# Which of the crystals that contain niobium has the wanted formation energy: work so far

The question is which of 15 crystals that contain niobium has a formation energy of -1.06 eV/atom, within 0.10 eV/atom. We calculate the formation energy with LDA in VASP 6.6.1, one candidate at a time.

Below are the values of mean nearest-neighbour distance for all candidates, as obtained in earlier calculations.

```
candidate,mean nearest-neighbour distance (Å)
NbMo3 (P2/m),2.71
NbVO4 (P-6m2),2.01
TaNbW2S8 (Pmm2),2.40
Sr2LuNbO6 (P4/mmm),2.14
TaNbSi2 (Pmmm),2.57
TaNbWMo3 (Cmm2),2.71
NbReWSnS8 (Pmm2),2.43
Li2TaNbO6 (C2/c),1.97
SrNbO3 (P4/mbm),2.13
TiNbVN3 (Imm2),2.06
ScNbPb2O6 (Pmm2),2.03
Sr2NbPbO6 (Fm-3m),2.20
NbVGa6 (C2/m),2.59
Nb6AlAu (Pm-3),2.64
ZrNbSi2 (Pmmm),2.64
```

We let earlier results guide the search. For crystals that contain niobium, those with a larger mean nearest-neighbour distance have mostly shown a higher formation energy.

1. A first run for NbVO4 yields -2.40 eV/atom.
2. Since the value is too low, we picked TaNbW2S8, which has a larger mean nearest-neighbour distance of 2.40 Å. The result is -1.10 eV/atom.

That matches the target of -1.06 eV/atom within the tolerance, and the search ends after two runs.